We want a crystal with an effective electron mass of 0.211 mₑ, give or take 0.010 mₑ, from a set of 12 crystals that contain iodine. Each candidate gets its own PBEsol calculation in VASP 6.6.1.

For reference, the table below gives the band gap of the candidates, taken from earlier calculations.

```
candidate             band gap (eV)
Cu2HgI4 (P-42m)               0.308
BaCaAsI (Pmm2)                0.519
Zn2PI (R3m)                   0.785
Cs2CdPbI6 (Fm-3m)             1.007
BaSrAsI (R3m)                 1.211
RbAg3IBrCl2 (P4/mmm)          0.399
Cd4P6ICl (C2)                 1.083
Ba2PI (R-3m)                  1.124
K3IBr2 (I4/mmm)               3.942
Na3ICl2 (C2/c)                3.785
SrICl (half-Heusler)          4.091
CsRbAg4I6 (Amm2)              2.158
```

In earlier results for crystals that contain iodine, the effective electron mass was mostly larger where the band gap was larger. This helps decide which candidate to try.

First up is BaCaAsI, with an effective electron mass of 0.311 mₑ. That is above the target. A crystal with a smaller band gap should help, so Cu2HgI4 (0.308 eV) is next, giving 0.217 mₑ. This is the one. No further candidates are needed.